Among 12 crystals of four elements, which one reaches a net spin moment per atom of 0.314 μB within 0.030 μB? PBE calculations in Quantum ESPRESSO 7.5 test one candidate at a time.

From earlier calculations, the candidates have the following values of mean nearest-neighbour distance:

\begin{tabular}{lr}
\hline
candidate & mean nearest-neighbour distance (Å) \\
\hline
FeCo2SnC (P4/mmm) & 2.08 \\
Ti4Cr2CN (P-3m1) & 2.26 \\
Ti2Nb3CrN6 (Cm) & 2.11 \\
YMn2Ge2C (P4/mmm) & 2.25 \\
MnCoCuPd (Pmm2) & 2.54 \\
MnZnCd2Te4 (Cm) & 2.74 \\
LiLa2RuO6 (P2\_1/c) & 2.07 \\
RbGaCuN2 (P-4m2) & 2.24 \\
TiCrCN (Cm) & 2.08 \\
K2NaCrF6 (Fm-3m) & 2.17 \\
TiVW2O10 (Pmm2) & 1.84 \\
FeNiPtMo (P4mm) & 2.60 \\
\hline
\end{tabular}

The search is guided by a trend seen in earlier results for crystals of four elements: where the mean nearest-neighbour distance is larger, the net spin moment per atom is mostly larger as well.

1. For the first candidate, TiCrCN, the net spin moment per atom comes out as 0.000 μB.
2. Too low, so the search moves to a larger mean nearest-neighbour distance. The choice is Ti4Cr2CN, with 2.26 Å, which gives 0.531 μB.
3. The last two results, joined by a straight line, call for a mean nearest-neighbour distance near 2.19 Å. Among those left, K2NaCrF6 (2.17 Å) is closest. It gives 0.300 μB.

The result lies within the tolerance, so this crystal is the one sought. The search took three runs.